Which strain along [001] under uniaxial stress brings the density of Ga4Bi2SbP (I-42m) to a set value?

Which strain along [001] under uniaxial stress gives Ga4Bi2SbP (I-42m) a density of 6.32 g/cm³, to within 0.01 g/cm³? Runs with PET-MAD-S 1.6 in UPET 0.3.1 settle the question. Only the settings 0, +1.5, +3 and +4.5 % are available for runs.

At +4.5 %, the first calculation yields 6.21 g/cm³. So far the result is too low. We know that stretching a crystal usually lowers its density. This tells us which side to search, and the next run uses +1.5 %, which gives 6.28 g/cm³. From a linear estimate, the target lies at about −0.2 %. You run the nearest setting, 0 %, which gives 6.31 g/cm³. That meets the target within the tolerance. The search ends here, after three runs.